Screening films that contain oxygen by ionisation energy

Here the task is to find, among 9 films that contain oxygen, a crystal with an ionisation energy of 4.6 eV, within 0.1 eV. The ionisation energy is calculated in VASP 6.6.1 with PBEsol, candidate by candidate.

Earlier calculations give the mean nearest-neighbour distance of each candidate, as listed below.

```json
[
  {"candidate": "SiO2(110)", "crystal structure": "I-42d", "film": "7.1 Å", "mean nearest-neighbour distance (Å)": 1.59},
  {"candidate": "SiGeO4(010)", "crystal structure": "Pc", "film": "21.2 Å", "mean nearest-neighbour distance (Å)": 1.65},
  {"candidate": "Mg5ZnO6(010)", "crystal structure": "Cmmm", "film": "19.0 Å", "mean nearest-neighbour distance (Å)": 2.10},
  {"candidate": "ZnO(110)", "crystal structure": "zinc blende", "film": "9.7 Å", "mean nearest-neighbour distance (Å)": 1.92},
  {"candidate": "Y2O3(11-20)", "crystal structure": "P-3m1", "film": "3.6 Å", "mean nearest-neighbour distance (Å)": 2.11},
  {"candidate": "BaSnO2(010)", "crystal structure": "P2_1/c", "film": "5.5 Å", "mean nearest-neighbour distance (Å)": 2.18},
  {"candidate": "TiO2(001)", "crystal structure": "Pbcn", "film": "4.9 Å", "mean nearest-neighbour distance (Å)": 1.80},
  {"candidate": "ScGaO3(100)", "crystal structure": "C2/m", "film": "18.8 Å", "mean nearest-neighbour distance (Å)": 1.89},
  {"candidate": "MgSnO2(010)", "crystal structure": "P2_1/m", "film": "5.3 Å", "mean nearest-neighbour distance (Å)": 2.01}
]
```

Since earlier results for films that contain oxygen mostly pair a larger mean nearest-neighbour distance with a lower ionisation energy, the candidates are chosen accordingly.

The first candidate is ZnO(110), whose ionisation energy comes out as 6.0 eV. Too high a result calls for a larger mean nearest-neighbour distance. The choice falls on Mg5ZnO6(010), whose mean nearest-neighbour distance is 2.10 Å, and it gives 4.3 eV. Since the value is too low, MgSnO2(010) is chosen next for its smaller mean nearest-neighbour distance of 2.01 Å. It yields 4.5 eV. The result agrees with 4.6 eV within the tolerance, which identifies this crystal as the one sought.